Our goal is a lattice parameter a of 7.69 Å for K3W4O12 (Im-3m), within 0.01 Å, and the setting we can change is the pressure. We find it by running PBEsol calculations in the unnamed plane-wave code. It helps to know from the start that runs are possible only at 0, 4, 8, 12 and 16 GPa and at no setting in between.

As a starting point we choose 0 GPa, and the calculation gives 7.77 Å. Let us use what we know from physics. The current value is too high, and pressure usually shortens the lattice parameters. That points us toward 8 GPa, and the calculation gives 7.69 Å. This is close enough to the target of 7.69 Å, so the search ends after two runs.